In this search, the setting that changes is the thickness of a film with (10-10) faces, and the goal is a minimum direct gap of 1.073 eV for ZnO (wurtzite), within 0.030 eV. All runs use PBE in SIESTA. It helps to keep in mind that the calculations cover just 5.7, 8.5, 11.4 and 14.2 Å, and nothing beyond these settings.

Starting at 8.5 Å, the calculation returns 1.296 eV. Since the result lies above the target and one run says nothing about the trend, a second run follows at 11.4 Å. The result is 1.153 eV. The last step went the right way but not far enough, so the next run is at 14.2 Å, further on. It gives 1.066 eV. The value now falls within the accepted range around the target, so the search is complete after three runs.

A summary of all these runs, in the order in which they were made, is given in the table.

| thickness (Å) | minimum direct gap (eV) |
|---|---|
| 8.5 | 1.296 |
| 11.4 | 1.153 |
| 14.2 | 1.066 |